A target elastic constant C33 among crystals of space group P3m1 that contain carbon

Which of 9 crystals of space group P3m1 that contain carbon has an elastic constant C33 of 202.7 GPa, within 10.0 GPa? The elastic constant C33 is calculated with PET-MAD-S 1.6+D3(BJ) in UPET 0.3.1 for one candidate at a time.

Listed below is the volume per atom of each candidate, taken from earlier calculations.

| candidate | volume per atom (Å³) |
|---|---|
| HfSiC2 | 12.965 |
| In2CS | 20.622 |
| GePbC2 | 15.028 |
| SiSnC2 | 13.044 |
| GeC | 11.805 |
| SiPbC2 | 14.075 |
| BaCd2SeC | 23.353 |
| Al2CS | 15.160 |
| Si2Ge2SnC | 19.188 |

The choice is guided by earlier results for crystals of space group P3m1 that contain carbon: in these, a larger volume per atom mostly comes with a lower elastic constant C33.

1. For HfSiC2, the first candidate, the result is 394.3 GPa.
2. Next, because the value is too high, comes Si2Ge2SnC, whose volume per atom of 19.188 Å³ is larger. Its result is 195.7 GPa.

The crystal thus meets the target within the tolerance, and the search ended.